## Matching a wanted formation energy among crystals that contain zirconium

Which of 14 crystals that contain zirconium has a formation energy of -0.4215 eV/atom, within 0.1000 eV/atom? To answer this, the candidates are calculated one at a time with SevenNet-l3i5 in SevenNet 0.13.0. For each candidate, the volume per atom is already known from earlier calculations. The following table gives these values.

| candidate | structure | volume per atom (Å³) |
|---|---|---|
| SrZrAl2O6 | I-42m | 10.405 |
| Zr2In3Au3 | Amm2 | 20.531 |
| Sr4ZrHfO8 | P2/m | 15.290 |
| Ba3Zr2Nb2O12 | R-3m | 15.123 |
| ZrRu | CsCl type | 17.669 |
| Na2CaZrS4 | Pc | 21.799 |
| ZrHfNbAlO8 | I-4 | 10.895 |
| ZrHf2GeO8 | P-4m2 | 11.204 |
| Zr2VRe3 | P6_3/mmc | 17.407 |
| ZrS2 | fluorite | 20.860 |
| ZrHf3O8 | P-1 | 11.386 |
| ZrTiO4 | P2_1 | 11.069 |
| ZrSn2Pb3O9 | P4/mmm | 14.345 |
| Zr3GeO8 | P2/m | 12.433 |

Among crystals that contain zirconium, the volume per atom and the formation energy mostly rise together. So a larger volume per atom points to a higher formation energy. This guides the next choice.

1. ZrSn2Pb3O9 is the first candidate. Its formation energy is -1.6995 eV/atom.
2. Since this is too low, ZrRu is chosen next. Its volume per atom, 17.669 Å³, is larger. It gives -0.6551 eV/atom.
3. The value is too low. So the search moves to a larger volume per atom. The next candidate is Zr2In3Au3 (20.531 Å³), which gives -0.3342 eV/atom.

The value is close enough to -0.4215 eV/atom. This crystal is therefore the answer.